Solution: choosing the biaxial strain in its plane that gives Nb2VMo3S12 (single layer) its wanted mean nearest-neighbour distance

Sought is the biaxial strain in its plane that brings the mean nearest-neighbour distance of Nb2VMo3S12 (single layer) to 2.4142 Å, to within 0.0020 Å, as calculated with MACE-MPA-0 in MACE. Results can be obtained for -3, -1.5, 0, +1.5 and +3 %, and for no other settings.

A first calculation at 0 % yields 2.4049 Å. Here the value is too low. It is known that stretching a crystal usually moves its atoms apart, so +3 % is chosen next. The run gives 2.4256 Å. A straight line through the last two runs reaches the target at about +1.3 %. The nearest available setting is +1.5 %, which gives 2.4153 Å. The run at +1.5 % gives 2.4153 Å and so meets the target. The search needed three runs.